**Identifying, among crystals that contain gold, a crystal with a specified Fermi velocity**

The search covers 10 crystals that contain gold, of which one with a Fermi velocity of 2.4 ×10⁵ m/s, to within 0.3 ×10⁵ m/s, is required. Each candidate is calculated individually with PBEsol in GPAW. The crystal structures had been relaxed beforehand with PBE.

The table below gives the mean atomic mass of every candidate, which is known in advance.

| candidate | structure | mean atomic mass (u) |
|---|---|---|
| InAuSeS | R3m | 106 |
| Ta2AuPd | Pmmm | 166 |
| AuBi2 | fluorite | 205 |
| GaAuSeS | R3m | 94 |
| CrAuTe2 | P-3m1 | 126 |
| Mn2Au | I4/mmm | 102 |
| CuAu | WC type | 130 |
| MnCo2Au | Pmm2 | 92 |
| CuAuSn2 | P-3m1 | 124 |
| InAuPdPt | Pmm2 | 153 |

Earlier results for crystals that contain gold show that those with a higher mean atomic mass mostly have a higher Fermi velocity, and this guides the choice of candidates. The first candidate is InAuPdPt, for which the Fermi velocity comes out as 8.3 ×10⁵ m/s. Being too high, this value points to a crystal with a lower mean atomic mass. MnCo2Au, with 92 u, is calculated next and gives 2.4 ×10⁵ m/s. This crystal thus satisfies the criterion, and the search ends here.